# Matching a set mean nearest-neighbour distance for CdO (rock salt) by varying the pressure

The mean nearest-neighbour distance of CdO (rock salt) is calculated at several values of pressure with PBEsol in GPAW 26.7.0, until it reaches 2.3434 Å to within 0.0030 Å. Calculations are available only at 0, 3, 6 and 12 GPa.

The first run, at 12 GPa, gives 2.2899 Å. At this stage the result is too low. It is known that pressure usually brings the atoms closer together, so the search moved to 6 GPa, which gave 2.3144 Å. The last two runs, joined by a straight line, reach the target at approximately -1.1 GPa. The next run is therefore at 0 GPa, which gives 2.3432 Å. This lies within the tolerance, so the search ends here.